The question for this entry: which of 11 crystals of space group P6_3/mmc has a mean nearest-neighbour distance of 2.8319 Å, within 0.0300 Å? We calculate the mean nearest-neighbour distance with r2SCAN in the unnamed code, one candidate at a time. For every candidate we already know the mean atomic mass. It is listed below.

| candidate | mean atomic mass (u) |
|---|---|
| C | 12.01 |
| ScAl3C3 | 23.13 |
| Sn | 118.71 |
| LuIn3C3 | 79.35 |
| WN | 98.92 |
| ScGa3C3 | 41.45 |
| MoN | 54.98 |
| ScIn3C3 | 60.78 |
| AlAgO2 | 41.71 |
| Li2CO3 | 12.31 |
| ScTl3C3 | 99.16 |

For crystals of space group P6_3/mmc, earlier results show a mean nearest-neighbour distance that is mostly larger where the mean atomic mass is higher. We let this guide which candidate to try.

For ScTl3C3, the first candidate, the mean nearest-neighbour distance is 2.3493 Å.

Since we fell short, we look for a higher mean atomic mass. Sn, at 118.71 u, gives 2.8393 Å.

That meets the target of 2.8319 Å within the tolerance, and the search stops here.